At what biaxial strain in the (001) plane does the mean nearest-neighbour distance of LuFe2O4 (C2/m) come to 1.9930 Å, within 0.0010 Å? Calculations with PBE in VASP will settle this. It is worth stating the constraint explicitly: the only settings available for runs are -2, -1, 0, +1 and +2 %.

The first calculation is done at 0 %. It gives 2.0001 Å. The value so far is too high. Since stretching a crystal usually moves its atoms apart, the next setting should lie on the side this indicates, and so we take -1 %, which gives 1.9926 Å. This is within the tolerance, and the search is complete after two runs.